Share of Te replaced by Se as a control parameter for the longitudinal speed of sound of CaTe (rock salt)

The aim here is to find the share of Te replaced by Se at which the longitudinal speed of sound of CaTe (rock salt) equals 4.08 km/s to within 0.05 km/s. The calculations use PBEsol as implemented in VASP 6.6.1. Calculations are available only at 0, 25, 50, 75 and 100 %.

The first run, at 100 %, gives 5.02 km/s. A value that is too high at the extreme setting of the range leaves only one direction open. The search continued with 75 % and obtained 4.72 km/s. A linear estimate from the last two runs places the target near 22 %. The closest setting that can be used is 25 %, and it yields 4.26 km/s. From a linear estimate through the last two points, the target lies at about 5 %. The next run therefore uses 0 % and gives 4.09 km/s. With this result inside the tolerance, the search is complete.